Control of the mean nearest-neighbour distance of Sr2HfNbO6 (P4/mmm) by the pressure

The mean nearest-neighbour distance of Sr2HfNbO6 (P4/mmm) should reach 2.162 Å, within 0.002 Å. The pressure needed for this is found from r2SCAN+D3(BJ)-ATM calculations in the unnamed code. Calculations are available only at the following settings: 0, 3, 6 and 9 GPa.

Starting at 3 GPa, the value comes out as 2.183 Å.
Because pressure usually brings the atoms closer together and the value so far is too high, 9 GPa is the setting to try next. It gives 2.162 Å.
The target of 2.162 Å is thus met within the tolerance, and the search stops here.